The biaxial strain in the (001) plane required for a chosen volume per atom in Cu2AgPt (P2/m)

The volume per atom of Cu2AgPt (P2/m) depends on the biaxial strain in the (001) plane. We seek the setting that gives 13.98 Å³, within 0.02 Å³, using calculations with PBEsol in GPAW. Calculations are available only at the following settings: -1, 0, +1 and +2 %.

We begin at 0 %, which yields 13.83 Å³. As the value found so far is too low and stretching a crystal usually gives it more volume, the search continues with +2 %. The result at this setting is 14.16 Å³. Drawing a straight line through the two most recent points, we expect the target at roughly +0.9 %. The closest setting we can use is +1 %. It gives 13.99 Å³. This value is close enough to 13.98 Å³, and the search is complete after three runs.